Picking a crystal by minimum direct gap from among crystals of two elements

We have 15 crystals of two elements, and we want the one whose minimum direct gap comes to 4.6 eV, give or take 0.2 eV. Each candidate gets its own PBE0 calculation in VASP. These calculations use structures that were relaxed with a different method, LDA. We don't have to calculate the mean atomic mass. It is already known for all candidates:

| candidate | structure | mean atomic mass (u) |
|---|---|---|
| SnO2 | I4_1/amd | 50 |
| HgTe | wurtzite | 164 |
| SiGe3 | P-3m1 | 61 |
| AlN | wurtzite | 20 |
| Si2Ge | P3m1 | 43 |
| SnO2 | rutile | 50 |
| BN | wurtzite | 12 |
| GaN | wurtzite | 42 |
| Si2Sn | P3m1 | 58 |
| AlAs | Pa-3 | 51 |
| Ge3N4 | P31c | 39 |
| FeS2 | Pnnm | 40 |
| CdTe | zinc blende | 120 |
| InP | wurtzite | 73 |
| TiO2 | rutile | 27 |

Earlier results for crystals of two elements show that those with a higher mean atomic mass mostly have a smaller minimum direct gap, and we use this to guide the choice.

Our first choice is SnO2 (rutile), and we get 3.7 eV. As the result falls short of the target, Ge3N4, with a lower mean atomic mass of 39 u, is calculated next and gives 4.7 eV. This result is close enough to 4.6 eV, which makes it the crystal we were after.